Our goal is a Young's modulus of 199.62 GPa, within 6.00 GPa, among 11 crystals that contain arsenic. We compute the Young's modulus of one candidate after another with PET-OMat-S in UPET.

The next table collects the mean nearest-neighbour distance for each candidate, as found in earlier calculations.

| candidate | structure | mean nearest-neighbour distance (Å) |
|---|---|---|
| AlIn5Sb3As3 | P3m1 | 2.701 |
| KHfAsCl2 | P-6m2 | 2.680 |
| Ga2In5As3P4 | R3m | 2.547 |
| TiAl2GaSb2As2 | Pmm2 | 2.589 |
| Mn3Co3AsP2 | P-62m | 2.303 |
| MgMn6Al3As3 | P-6m2 | 2.559 |
| TaInAs | C2 | 2.696 |
| AlCoAgAs | Pm | 2.437 |
| Mg4As2Te | P-6m2 | 2.605 |
| In5Sb3As2 | I-4m2 | 2.773 |
| Al3SbAsP | Imm2 | 2.489 |

Among crystals that contain arsenic, a larger mean nearest-neighbour distance mostly goes with a lower Young's modulus, according to earlier results. This guides our next pick.

1. First we calculate AlCoAgAs, which gives a Young's modulus of 85.40 GPa.
2. Since the value lies below the target, we move to a smaller mean nearest-neighbour distance and take Mn3Co3AsP2, at 2.303 Å. It yields 199.00 GPa.

This crystal meets the requirement, and we end the search.